This workflow searches for the share of N replaced by C that brings the lattice parameter b of Zr3Hf2N5 (C2/m) to 3.247 Å (tolerance 0.002 Å). Each run is a SevenNet-0 calculation in SevenNet. The workflow supports runs at the following settings only: 0, 6.67, 10 and 20 %.

At 0 %, the initial run yields 3.233 Å. With the first run at the limit of the range giving too low a value, the remaining settings all lie on one side of it. Of these, 10 % is taken next. The result is 3.243 Å. Still short of the target, although the direction was correct. A run further on, at 20 %, returns 3.253 Å. The workflow reports no suitable setting. The target, 3.247 Å, falls between the results of the adjacent settings 10 % and 20 %, and neither is within the tolerance. 10 % is the closer, giving 3.243 Å. A linear estimate puts the crossing at about 14.0 %.

The table below lists every run described above, in the order in which it was carried out.

| share replaced (%) | b (Å) |
|---|---|
| 0 | 3.233 |
| 10 | 3.243 |
| 20 | 3.253 |